Task: find the thickness of a film with (010) faces at which TaW2 (Fmmm) has a density of states near the Fermi level of 0.91 states/eV per atom (tolerance 0.03 states/eV per atom). Calculations are run with PBE in VASP. The available settings are limited to 4.6, 6.9, 9.2 and 11.5 Å.

A first run at 11.5 Å gives 0.67 states/eV per atom.
The first run was made at an end of the available range and gave a value that was too low, so only settings on one side remain. 9.2 Å was run next and gave 0.73 states/eV per atom.
Further in the same direction, at 4.6 Å, a value of 1.18 states/eV per atom is found.
The target lies between the results at 4.6 Å and 9.2 Å, so 6.9 Å is taken next. It gives 0.93 states/eV per atom.
This meets the target of 0.91 states/eV per atom within the tolerance. No further runs were made.